**Screening crystals of three elements for a given minimum direct gap**

Search over 12 crystals of three elements for a minimum direct gap of 4.54 eV, within 0.20 eV. Method: TPSS. Program: VASP 6.6.1. One candidate per run. Structures were relaxed with PBE before these calculations.

For every candidate, the mean atomic mass is already known. It is listed below.

| candidate | mean atomic mass (u) |
|---|---|
| MgSiO3 (R-3) | 20 |
| SnPbO3 (Amm2) | 75 |
| La4Si3O12 (R-3) | 44 |
| BaPbO3 (Imma) | 79 |
| SiGeO4 (P2_1) | 27 |
| MgHf2O5 (Cmcm) | 58 |
| TiZnO3 (R-3) | 32 |
| TiSiO4 (F-43m) | 23 |
| MgZr2O5 (Cmcm) | 36 |
| Hf2GeO6 (Immm) | 58 |
| CdPbCl4 (P4/mmm) | 77 |
| Al5As4P (R3m) | 47 |

For crystals of three elements, earlier results indicate that the minimum direct gap is mostly smaller where the mean atomic mass is higher. The search uses this to decide which candidate to try.

La4Si3O12 is calculated first. It gives 4.17 eV.

Too low. Next is a crystal with a lower mean atomic mass, MgZr2O5 at 36 u. Result: 4.58 eV.

This is the crystal searched for. The search ends.